**Searching crystals that contain nitrogen for a target elastic constant C44**

We calculate the elastic constant C44 of 11 crystals that contain nitrogen one after another, with PW91 in SIESTA 5.4.2, until one lands within 4 GPa of 73 GPa. Each candidate already has a calculated formation energy. The values are these:

```
candidate          formation energy (eV/atom)
YGaN2 (P-4m2)                         -1.0295
ScInN2 (P4/mmm)                       -0.9652
Al3P2N (I-4m2)                        -0.7472
InN (zinc blende)                     -0.0499
Sc2InN3 (I4/mmm)                      -1.4291
ZnGeN2 (R3m)                          -0.2089
ScInN2 (R-3m)                         -1.0127
MgZn2N2 (P-3m1)                       -0.4128
K10IN3 (P-6m2)                        -0.0125
MgGeN2 (P3m1)                         -0.4996
YSc2N3 (I4/mmm)                       -2.1235
```

The choice follows a trend seen in earlier results for crystals that contain nitrogen. Those with a higher formation energy mostly have a lower elastic constant C44.

The first calculation treats ScInN2 (P4/mmm) and yields 127 GPa. Since the value is too high, we choose ZnGeN2, whose formation energy is higher at -0.2089 eV/atom. Its result is 58 GPa. A straight line through the last two results puts the target at a formation energy of about -0.3733 eV/atom. Of the remaining candidates, MgZn2N2 comes closest (-0.4128 eV/atom) and gives 72 GPa. The search stops at MgZn2N2: its value of 72 GPa meets the target.